Screening crystals of space group P4/mmm for a target formation energy

We have 10 crystals of space group P4/mmm and want the one whose formation energy is -1.064 eV/atom, give or take 0.100 eV/atom. Each candidate is calculated separately with PBEsol in VASP. The mean nearest-neighbour distance of every candidate is available from previous calculations, listed below.

\begin{tabular}{lr}
\hline
candidate & mean nearest-neighbour distance (Å) \\
\hline
Sr2VMnO6 & 2.04 \\
KLaTi2O6 & 2.09 \\
CsRbPb2I6 & 3.38 \\
Ge2SnTe3 & 2.98 \\
ZrTaPb2O6 & 2.19 \\
Sr2NbFeO6 & 2.09 \\
Fe5Co4Ni & 2.42 \\
ZnIn2GeO6 & 2.00 \\
RbMgCuF4 & 2.15 \\
InPbS2 & 2.88 \\
\hline
\end{tabular}

Earlier results for crystals of space group P4/mmm show that those with a larger mean nearest-neighbour distance mostly have a higher formation energy. That is a useful guide when choosing the next candidate.

1. The first candidate is Fe5Co4Ni, and its formation energy comes out at 0.002 eV/atom.
2. The result is above the target, so I moved to a crystal with a smaller mean nearest-neighbour distance, namely ZnIn2GeO6 (2.00 Å). That gives -1.067 eV/atom.

So this crystal is the one, found after two runs.